Which strain along [001] under uniaxial stress gives ZrO2 (Pca2_1) a band gap of 3.838 eV, allowing 0.005 eV? The answer comes from calculations with PBE, run in Quantum ESPRESSO. Runs can only be done at 0, +0.75, +1.5 and +2.25 %. Nothing in between is available.

The search begins at 0 %, with a result of 3.865 eV. With the first run at an extreme setting giving too high a value, there was only one way to go, and +1.5 % was run next, giving 3.806 eV. Joining the last two results by a straight line gives about +0.69 % for the target. At +0.75 %, the nearest setting, the result is 3.839 eV. The target of 3.838 eV is met within the tolerance, and the search finishes after three runs.

The following table summarizes every run so far, in chronological order.

| strain (%) | band gap (eV) |
|---|---|
| 0 | 3.865 |
| 1.5 | 3.806 |
| 0.75 | 3.839 |